This search covers 13 crystals that contain bromine. The goal is a band gap of 3.554 eV within 0.100 eV, and we calculate candidates one at a time using r2SCAN in GPAW 26.7.0. The table below lists the formation energy for each candidate, taken from earlier calculations.

```
candidate             formation energy (eV/atom)
CsGeIBr2 (P4/mmm)                        −1.2421
Cs2Pb2Br3Cl3 (Fmmm)                      −1.6825
NaAgBrCl (R3m)                           −1.2808
Ag3SBr (R32)                             −0.2722
Mg2FeBr6 (Fm-3m)                         −0.7688
Cs2AgAuBr2Cl4 (Fmmm)                     −1.2763
K2SnBr6 (Fm-3m)                          −1.4818
K2IBr (P4/mmm)                           −1.9459
RbSe3Br (R3m)                            −0.4878
K2GeBr6 (P4/mnc)                         −1.3491
K3SiBr7 (P4/mbm)                         −1.4888
Li3YBr6 (Fm-3m)                          −1.7671
HfTiBr6 (Fm-3m)                          −1.4700
```

Among crystals that contain bromine, a higher formation energy has mostly gone with a smaller band gap in earlier results. We use that to guide the choice.

1. First up is CsGeIBr2, with a band gap of 0.541 eV.
2. Too low a value calls for a lower formation energy. The candidate K2IBr, with −1.9459 eV/atom, is calculated next and gives 4.731 eV.
3. Drawing a straight line through the last two points, the target should sit at a formation energy near −1.7482 eV/atom. The closest remaining candidate is Li3YBr6 at −1.7671 eV/atom, which gives 3.737 eV.
4. Following a straight line through the two latest results, we aim for a formation energy of about −1.7342 eV/atom. That points to Cs2Pb2Br3Cl3 (−1.6825 eV/atom), which gives 2.049 eV.

No candidate left to try has a formation energy between −1.7671 eV/atom and −1.6825 eV/atom, which is where the results so far and the search rule place the wanted crystal. The search therefore ends without finding it. For reference, the closest value was 3.737 eV, for Li3YBr6.